Biaxial strain in the (0001) plane as a means of setting the volume per atom of Bi2Te3 (R-3m)

The aim here is to find the biaxial strain in the (0001) plane for which Bi2Te3 (R-3m) has a volume per atom of 34.1 Å³, within 0.1 Å³, using PBE+D3(BJ) calculations in VASP. Runs are limited to -1.5, -0.75, 0, +0.75 and +1.5 %, and no intermediate settings are available.

The first run, at 0 %, gives 33.6 Å³. So far the value is too low. It is known that stretching a crystal usually gives it more volume. The search therefore moves to +1.5 %, which gives 34.1 Å³. This lies within the tolerance, and the search is complete after two runs in total.